We next determine the thickness of a film with (11-20) faces that gives Cd2SeS (P3m1) a minimum direct gap of 1.90 eV, within 0.04 eV, through a series of PBEsol calculations in PySCF 2.15.1. Runs are available at 4.2, 6.3, 8.4 and 10.5 Å and at no other settings.

Beginning at 10.5 Å, we find 1.52 eV.
Because the first run was already at a limit of the range and came out too low, the remaining choices all fall on one side. 6.3 Å was next in line and produced 1.92 eV.
This meets the target of 1.90 eV within the tolerance, which concludes the search.